### Among crystals of two elements, a crystal with the wanted Debye temperature

This section searches 9 crystals of two elements for one whose Debye temperature is 238.47 K, within 5.00 K. Each candidate is calculated in turn with WC in GPAW.

Earlier calculations provide the mean nearest-neighbour distance for every candidate, as listed in the table.

| candidate | structure | mean nearest-neighbour distance (Å) |
|---|---|---|
| LiI | rock salt | 2.961 |
| TaC | zinc blende | 2.078 |
| CeS | rock salt | 2.810 |
| NbP | I4_1md | 2.521 |
| MgSe | zinc blende | 2.571 |
| Mg2Sn | antifluorite | 2.919 |
| Mg2Pb | antifluorite | 2.955 |
| LiBr | rock salt | 2.716 |
| SiSn | zinc blende | 2.596 |

Since earlier results for crystals of two elements show that those with a larger mean nearest-neighbour distance mostly have a lower Debye temperature, the mean nearest-neighbour distance of each candidate offered a guide to where its Debye temperature would lie.

NbP is calculated first. Its Debye temperature is 551.84 K.

With the value too high, a candidate with a larger mean nearest-neighbour distance follows. LiI, whose mean nearest-neighbour distance is 2.961 Å, gives 209.12 K.

According to a straight line through the last two results, a mean nearest-neighbour distance of about 2.923 Å should meet the target. The closest of the remaining crystals is Mg2Sn, with 2.919 Å, which gives 314.35 K.

This is above the target, and Mg2Pb is chosen next for its larger mean nearest-neighbour distance of 2.955 Å. It yields 234.47 K.

This is the crystal sought, since its result meets the target of 238.47 K.